Among 11 crystals that contain gallium, I want one whose density is 4.97 g/cm³, within 0.10 g/cm³. I run PBE in VASP, one candidate after another. Each candidate with its known mean atomic mass:

```
candidate	mean atomic mass (u)
Ga2Sb3 (R-3m)	100.9
GaAs2 (I4/mmm)	73.2
NaGa2 (P6/mmm)	54.1
Nb4Ga (Pm-3m)	88.3
AlGa3Sb2 (P-4m2)	79.9
AlGa2Sb3 (P6_3mc)	88.6
GaMo (rock salt)	82.8
Al5GaN6 (P3m1)	24.1
Ga2SiS (I4/mmm)	49.9
Ga2AsN (R-3m)	57.1
GaInO (P6/mmm)	66.8
```

Among crystals that contain gallium, a higher mean atomic mass has mostly gone with a higher density in earlier results. This guides my choice.

NaGa2 comes first. It gives 4.20 g/cm³.

Below target. The next choice is GaInO, with a higher mean atomic mass of 66.8 u, giving 3.85 g/cm³.

The rule of thumb fails for GaInO: its result moved away from the target. The mean atomic mass alone is not enough. I continue. To raise the result, the search moves to a higher mean atomic mass: GaMo, with 82.8 u, gives 8.15 g/cm³.

Linear estimate: the target lies near a mean atomic mass of 71.0 u. The closest remaining candidate is GaAs2 (73.2 u), which gives 5.04 g/cm³.

That is the crystal sought. I needed four runs to find it.